Exercise: finding a target effective hole mass among crystals of three elements

We search 13 crystals of three elements for an effective hole mass of 0.51 mₑ, with a tolerance of 0.08 mₑ, calculating one candidate at a time with PBEsol in VASP. The geometries come from an earlier relaxation with PBE.

Earlier calculations give the band gap of each candidate, as listed in the table below.

| candidate | structure | band gap (eV) |
|---|---|---|
| Ca3Br4F2 | I4/mmm | 4.07 |
| Mn2SO4 | P2/c | 0.33 |
| BaLi4N2 | I4_1/amd | 0.67 |
| Zr3Si3N8 | C2 | 1.57 |
| Sr3CdF8 | Pm-3m | 4.61 |
| HfTiO4 | Pc | 3.06 |
| ScInN2 | Amm2 | 0.79 |
| TiSiO4 | Cmmm | 1.01 |
| Ti2Sn3O10 | P-42_1m | 1.42 |
| Na3AuI4 | R-3m | 1.34 |
| Mg3Zn5Te8 | Cm | 1.28 |
| Ge4Te3Se | R3m | 0.36 |
| Ag3I2Br | P-6m2 | 0.48 |

Earlier results for crystals of three elements show that those with a larger band gap mostly have a larger effective hole mass, and we use this to guide the choice.

1. The search begins with ScInN2, for which the result is 0.66 mₑ.
2. To bring the value down, we pick a crystal with a smaller band gap: BaLi4N2, at 0.67 eV. This gives 2.06 mₑ.
3. This result for BaLi4N2 goes against the rule of thumb, moving away from the target. The band gap is evidently not the only factor, so the search goes on. To bring the value down, we pick a crystal with a smaller band gap: Mn2SO4, at 0.33 eV. This gives 0.55 mₑ.

This is the crystal we were looking for, so the search stops here.